One at a time, candidates from 13 crystals with the wurtzite structure are calculated with r2SCAN in GPAW until one shows a band gap of 1.0 eV, within 0.2 eV. The geometries come from an earlier relaxation with PBEsol. The mean atomic mass of each candidate is already known and is listed below.

| candidate | mean atomic mass (u) |
|---|---|
| ScTe | 86.3 |
| AlP | 29.0 |
| BN | 12.4 |
| SiSn | 73.4 |
| GaSb | 95.7 |
| HgTe | 164.1 |
| BP | 20.9 |
| BAs | 42.9 |
| LiF | 13.0 |
| WP | 107.4 |
| AlSb | 74.4 |
| BSb | 66.3 |
| CdTe | 120.0 |

Since earlier results for crystals with the wurtzite structure mostly pair a higher mean atomic mass with a smaller band gap, the candidates are chosen accordingly. First, WP is calculated. Its band gap comes out as 0.0 eV. This is too low, so a crystal with a lower mean atomic mass comes next: ScTe, with a mean atomic mass of 86.3 u. It gives 0.0 eV. Since the value is too low, BSb is chosen next for its lower mean atomic mass of 66.3 u. It yields 1.0 eV. It is thus the crystal that was looked for.